To find a crystal with a degree of spin polarisation near the Fermi level of 73.6 %, within 1.0 %, among 13 crystals that contain copper, we calculate the degree of spin polarisation near the Fermi level of the candidates one by one, with vdW-DF-C09 in SIESTA. The geometry of each crystal comes from an earlier relaxation with PBEsol.

For every candidate we already have the mean atomic mass, and the table gives it.

| candidate | structure | mean atomic mass (u) |
|---|---|---|
| CoCu | P2/m | 61.24 |
| Ni3Cu4 | I4/mmm | 61.47 |
| Co7Cu | P4/mmm | 59.51 |
| Ni2Cu2Rh | I4/mmm | 69.48 |
| ZnCuSn2O6 | R3 | 46.23 |
| CoCu2Pt | P4mm | 95.28 |
| Co7Cu | C2/m | 59.51 |
| CoCu | CsCl type | 61.24 |
| CoNi2Cu2 | I4/mmm | 60.68 |
| Ni2Cu2Ru | I4/mmm | 69.11 |
| CoCu | R-3m | 61.24 |
| CoNiCu2 | P4mm | 61.18 |
| Co2Cu | I4/mcm | 60.47 |

Earlier results for crystals that contain copper show that those with a higher mean atomic mass mostly have a lower degree of spin polarisation near the Fermi level, and this guides the choice. We start with CoNiCu2, which gives 52.7 %. Since the value is too low, we pick a candidate with a lower mean atomic mass. That is ZnCuSn2O6, at 46.23 u, which yields 99.6 %. That is too high, so we turn to a crystal with a higher mean atomic mass: CoNi2Cu2, whose mean atomic mass is 60.68 u. It gives 67.4 %. The value falls short, so we go to Co7Cu (P4/mmm), whose mean atomic mass of 59.51 u is lower. We obtain 72.8 %. This is the crystal we were looking for, and the search ends here.